Which of 8 crystals of three elements has a density of 6.2 g/cm³, within 0.1 g/cm³? The density is calculated with PBE in the unnamed plane-wave code, one candidate at a time.

For all candidates the mean atomic mass is known and listed below.

```
candidate	structure	mean atomic mass (u)
TiPt3Si4	Pm	93
Zn5CuO6	Cm	41
Ba3In2O6	I4/mmm	67
Nb4AsP3	P1	67
SrGeO3	R32	42
TaAgO3	Fd-3m	67
Zr2SnC	P6_3/mmc	78
Sc3In2N5	R-3m	43
```

The choice is guided by earlier results for crystals of three elements: a higher mean atomic mass usually comes with a higher density. The search starts with SrGeO3, which gives 5.2 g/cm³. The result lies below the target, so Ba3In2O6 is tried next, as its mean atomic mass is higher (67 u). It gives 6.2 g/cm³. That is close enough to the target, and this crystal is the one looked for.